**Screening films with (10-10) faces that contain selenium by ionisation energy**

Among 12 films with (10-10) faces that contain selenium, one with an ionisation energy of 6.256 eV, within 0.060 eV, is sought. Each candidate gets a separate HSE06 calculation in VASP 6.6.1. The crystal structures were relaxed beforehand with PBEsol.

From earlier calculations, the candidates have the following band gaps:

| candidate | crystal structure | film | band gap (eV) |
|---|---|---|---|
| Zn3Se2S(10-10) | – | 10 Å, S at the surface | 3.062 |
| Zn3TeSe2(10-10) | – | 10 Å, Te at the surface | 2.090 |
| CdSe(10-10) | wurtzite | 11.2 Å | 2.067 |
| ZnHgSe2(10-10) | P6_3mc | 3.6 Å | 1.866 |
| ZnSe(10-10) | – | 10 Å, Se at the surface | 2.846 |
| Cd4TeSe3(10-10) | – | 15 Å, Te at the surface | 1.449 |
| Sn3Te2Se(10-10) | P-3m1 | 7.6 Å | 0.811 |
| Sn2PbSe2S(10-10) | P-3m1 | 3.6 Å | 0.696 |
| SnPb2Te2Se(10-10) | P-3m1 | 15.4 Å | 0.759 |
| HgSe(10-10) | P3_121 | 13.5 Å | 1.621 |
| Cd4Se3S(10-10) | – | 15 Å, S at the surface | 2.076 |
| Zn3Se2O(10-10) | – | 10 Å, O at the surface | 2.163 |

Earlier results for films with (10-10) faces that contain selenium show that a larger band gap mostly goes with a higher ionisation energy. This guides the choice. For Cd4TeSe3(10-10), the first candidate, the ionisation energy comes out as 5.557 eV. The value falls short of the target, which points to a larger band gap. Zn3Se2O(10-10), with 2.163 eV, gives 6.023 eV. Too low, so the search moves to a larger band gap and takes ZnSe(10-10) (2.846 eV), which yields 6.249 eV. ZnSe(10-10) meets the target with 6.249 eV, after three runs.